Finding the thickness of a film with (100) faces that gives ZnAg2SiSe4 (I-4) a target minimum direct gap

At which thickness of a film with (100) faces does the minimum direct gap of ZnAg2SiSe4 (I-4) come to 1.549 eV, within 0.030 eV? To answer this, PBE calculations are run in GPAW 26.7.0 at several settings. Only the settings 6, 9, 12 and 15 Å can be computed.

At 6 Å, the first calculation gives 1.813 eV.

The first run used the setting at one end of the available range, and its result was too high. Only settings on one side of it remain, so the next run uses 12 Å, which gives 1.389 eV.

With the target between the values found at 6 Å and 12 Å, the search continues at 9 Å, in between. The result is 1.544 eV.

At 9 Å the value is 1.544 eV, which is within the tolerance. The search is complete after three runs.